The task is to find, among 10 crystals that contain gallium, one with a minimum optical phonon frequency of 147.38 cm⁻¹, within 5.00 cm⁻¹. Candidates are calculated one by one with PBE+D3 in GPAW 26.7.0.

Below are the candidates with their volume per atom, taken from earlier calculations.

```
candidate     structure  volume per atom (Å³)
Ga2Au      antifluorite                  19.1
GaN            wurtzite                  12.0
Ga4Te3S            P3m1                  28.8
Ga2AsP             P3m1                  22.2
Ga4Bi2SbP         I-42m                  28.3
GaAs           wurtzite                  23.5
AlGaSbAs           P3m1                  26.5
GaAlN2             P3m1                  11.3
GaS            P6_3/mmc                  22.2
GaAlAs2            P3m1                  23.3
```

We rely on a trend seen in crystals that contain gallium. There, the minimum optical phonon frequency is mostly lower when the volume per atom is larger. The trend applies only to crystals that contain gallium.

1. First comes Ga4Bi2SbP. The calculated minimum optical phonon frequency is 45.33 cm⁻¹.
2. The result is below the target, so we pick a crystal with a smaller volume per atom. This is Ga2Au, with 19.1 Å³. It yields 147.12 cm⁻¹.

Its result lies within the tolerance of the target value, 147.38 cm⁻¹. This crystal is the one sought.